Which of the 13 crystals that contain ruthenium has a net spin moment per atom within 0.050 μB of 0.582 μB? I calculated the candidates in turn with r2SCAN, using VASP. The crystal structures had been relaxed with PBEsol before these calculations. The table below gives the density of states near the Fermi level of the candidates, taken from earlier calculations.

| candidate | structure | DOS within 0.2 eV of the Fermi level (states/eV per atom) |
|---|---|---|
| Co2NiRu2 | R3m | 1.058 |
| Co5NiRu2 | P4/mmm | 1.073 |
| Co3Ni3Ru2 | P4mm | 0.847 |
| AlRuSb2O6 | C2/m | 0.192 |
| ZrRuPb2O6 | I4/m | 0.272 |
| InRuF4 | P-43m | 0.971 |
| HfRuSn2O6 | P4/mmm | 0.225 |
| Sr2RuSnO6 | Fm-3m | 0.419 |
| NiPt2RuSi4 | Pm | 0.258 |
| CoNiRu | P3m1 | 1.094 |
| ZrRuN2 | P4/mmm | 0.558 |
| HfRuSn2O6 | Fm-3m | 0.268 |
| TaCo2Ru2Mo | Imm2 | 0.971 |

Earlier results for crystals that contain ruthenium show that those with a higher density of states near the Fermi level mostly also have a larger net spin moment per atom, and this is used to guide the choice of candidates.

For the first candidate, HfRuSn2O6 (Fm-3m), the net spin moment per atom comes out as 0.200 μB. That is too low, so the next candidate should have a higher density of states near the Fermi level: ZrRuN2, at 0.558 states/eV per atom. It gave 0.109 μB. This result for ZrRuN2 runs against the expected trend, so the density of states near the Fermi level cannot be relied on entirely. Since the result is below the target, I chose a crystal with a higher density of states near the Fermi level, namely TaCo2Ru2Mo (0.971 states/eV per atom), which gave 0.628 μB. This crystal is therefore the one that was sought.